The aim was to find which of 16 crystals that contain titanium had a Young's modulus of 172.02 GPa, within 10.00 GPa. The Young's modulus was calculated for one candidate at a time with PET-OMAD-S in UPET 0.3.1.

Values of formation energy for all candidates were available from earlier calculations and are tabulated below.

```
candidate	structure	formation energy (eV/atom)
Ti2TaMoSi4	Pmm2	-0.4642
BaTiAg2Sb4	P4mm	-0.3446
Ti2WMoSe2S2	P3m1	-0.7614
Ti3Nb2N5	I4/mmm	-1.6509
TiPtSi2	Pm	-0.6150
MgTiIn2N4	P-6m2	-0.4942
TiCu	Pnma	-0.0657
ZrTiTaSi6	P2	-0.6125
TiCu6W	Pmm2	0.1213
Hf2TiNb2N5	I4mm	-1.6445
TiTaAl2	I4/mmm	-0.3353
TiVC2	P-6m2	-0.4862
Ti3C2N	Immm	-1.3241
TiAl2B6	R-3m	-0.3839
ScTi3N4	Pm-3m	-1.9853
Ti2TaVMo2	Imm2	0.1144
```

Earlier data on crystals that contain titanium linked a higher formation energy with a lower Young's modulus in most cases. This relation, limited to crystals that contain titanium, directed the search.

For Ti3C2N, the first candidate, the result was 421.00 GPa. Since the value exceeded the target, TiCu was chosen for its higher formation energy of -0.0657 eV/atom. Its result was 124.84 GPa. From the last two points, a straight line gave about -0.2662 eV/atom for the formation energy at the target. TiTaAl2, with -0.3353 eV/atom, was nearest among those left and gave 181.67 GPa. This crystal met the target, so the search stopped here.